Which of these 14 crystals that contain barium has a longitudinal speed of sound of 5.330 km/s, within 0.100 km/s? The longitudinal speed of sound is calculated with MACE-MPA-0 in MACE 0.3.16, one candidate at a time. To guide the choice, the mean atomic mass is known for all candidates:

```
candidate,mean atomic mass (u)
BaSrHfTiO6 (F-43m),55
BaEuO2 (P4/mmm),80
Ba2NbBiO6 (Fm-3m),67
Ba2SrRu3O9 (P4/mmm),54
BaSr2PbO (P4/mmm),107
BaRuO3 (cubic perovskite),57
BaTiAl2O6 (R-3),34
Ba2ScNbO6 (Fm-3m),51
BaSrTiSnO6 (Pmmm),49
BaSr2CaSb2O (I4mm),87
Ba2HfRuO6 (Fm-3m),65
Ba4SiGe3O12 (P1),49
BaSiO3 (cubic perovskite),43
BaSi3GeO9 (P-6c2),31
```

In earlier results for crystals that contain barium, the ones with a higher mean atomic mass mostly had a lower longitudinal speed of sound. This serves as a guide for the search.

The search starts with Ba2SrRu3O9, which gives 5.955 km/s. Too high. Moving to a higher mean atomic mass, the next choice is Ba2HfRuO6 (65 u), which yields 6.045 km/s. Ba2HfRuO6 breaks the rule of thumb, moving away from the target. So the mean atomic mass is only a rough guide, and the search goes on from here. To bring the value down, a crystal with a higher mean atomic mass is needed. BaEuO2, with a mean atomic mass of 80 u, gives 4.447 km/s. A linear estimate from the last two results points to a mean atomic mass of about 72 u. Ba2NbBiO6, at 67 u, is the nearest of those left, and its result is 5.306 km/s. The result falls within the tolerance, so this crystal is the answer and no more candidates need checking.